This search goes through 14 crystals of space group R-3m for an elastic constant C33 of 547.01 GPa, within 20.00 GPa. PBEsol calculations in VASP treat one candidate at a time. The table lists the mean nearest-neighbour distance of each candidate, taken from earlier calculations.

| candidate | mean nearest-neighbour distance (Å) |
|---|---|
| In2BrCl | 3.1636 |
| SrHfN2 | 2.3318 |
| NaHF2 | 1.4347 |
| NaScS2 | 2.6419 |
| TlBiTe2 | 3.1885 |
| TiTaC2 | 2.1814 |
| Si3Sn | 2.4366 |
| MgPb3S4 | 2.8358 |
| CsLaCl4 | 2.9222 |
| K3Cu3As2 | 2.7365 |
| CoCuO2 | 1.8534 |
| RbYS2 | 2.8769 |
| SrAs2C | 2.1168 |
| LiAu3O2 | 1.9268 |

Earlier results for crystals of space group R-3m suggest that a larger mean nearest-neighbour distance usually comes with a lower elastic constant C33. The search uses this.

TlBiTe2 comes first. Its elastic constant C33 is 43.48 GPa. Below the target. CoCuO2 has a smaller mean nearest-neighbour distance, 1.8534 Å, and gives 543.30 GPa. The result lies within the tolerance, so this is the crystal being sought.